**How to search crystals of space group I-42m for a target maximum atomic spin moment**

Among 8 crystals of space group I-42m, we look for one whose maximum atomic spin moment comes to 2.3 μB, allowing 0.1 μB either way. We calculate the maximum atomic spin moment with r2SCAN in VASP, one crystal at a time. Before we begin, it helps to look at the density of states near the Fermi level of each candidate. The values come from earlier calculations and are shown below.

| candidate | DOS within 0.2 eV of the Fermi level (states/eV per atom) |
|---|---|
| Cu3BiO4 | 0.5 |
| CoCu2PbSe4 | 0.3 |
| BaRu2PbO6 | 0.3 |
| CoCu2SnSe4 | 0.1 |
| RbV2BiO6 | 0.3 |
| RbV2SbO6 | 0.4 |
| SrRu2PbO6 | 0.3 |
| KLaRu2O6 | 0.3 |

When we choose among the candidates, a pattern from earlier results helps. In crystals of space group I-42m, those with a higher density of states near the Fermi level mostly have a smaller maximum atomic spin moment.

We begin the search with Cu3BiO4. The result is 0.3 μB.

Too low. So the next pick has a lower density of states near the Fermi level. CoCu2SnSe4, with 0.1 states/eV per atom, gives 2.3 μB.

This lies close enough to 2.3 μB, so the search ends with this crystal after two runs.